The task is to find the biaxial strain in the (10-10) plane at which Ga3InSe2S2 (P3m1) has a volume per atom of 26.1 Å³, to within 0.1 Å³. The answer is sought through MACE-MPA-0+D3(BJ) calculations in MACE. The available runs are limited to the settings 0, +1.2, +2.4 and +3.6 %.

The first calculation, at +1.2 %, yields 25.4 Å³. The value so far is too low. Since stretching a crystal usually gives it more volume, the next setting is +3.6 %, which gives 26.3 Å³.

The results at +1.2 % and +3.6 % lie on either side of the target. A run at the intermediate setting +2.4 % gives 25.8 Å³. The search ends without a setting within the tolerance. Neighbouring settings +2.4 % and +3.6 % give results on either side of 26.1 Å³. Of these, +3.6 % is closer, with 26.3 Å³. Interpolating linearly places the target at about +3.1 %.

The runs described above are listed below in the order in which they were carried out.

```json
[
  {"strain (%)": 1.2, "volume per atom (Å³)": 25.4},
  {"strain (%)": 3.6, "volume per atom (Å³)": 26.3},
  {"strain (%)": 2.4, "volume per atom (Å³)": 25.8}
]
```